### Reaching a target mean nearest-neighbour distance in LaPb3 (Cu3Au type) by adjusting the share of Pb replaced by Pd

Using PBEsol in VASP 6.6.1, we look for the share of Pb replaced by Pd that brings the mean nearest-neighbour distance of LaPb3 (Cu3Au type) to 3.3837 Å, with a tolerance of 0.0400 Å. The available settings are limited to 0, 33.3, 66.7 and 100 %.

We start at 100 % and get 2.9347 Å. The first run already used a setting at one end of the range, and its result came out too low. That leaves only the settings on one side, so the next run uses 66.7 %, which gives 3.0351 Å. That moved toward the target without reaching it. The next run is further on, at 33.3 %, and gives 3.2664 Å. The change helped but fell short, so we continue in the same direction to 0 %, which yields 3.4514 Å. Between the neighbouring settings 0 % and 33.3 %, the results bracket the target of 3.3837 Å, but neither lies within the tolerance. So no available setting works here. The nearest is 0 %, giving 3.4514 Å, and a straight line between the two results suggests the target would be met at about 12 %.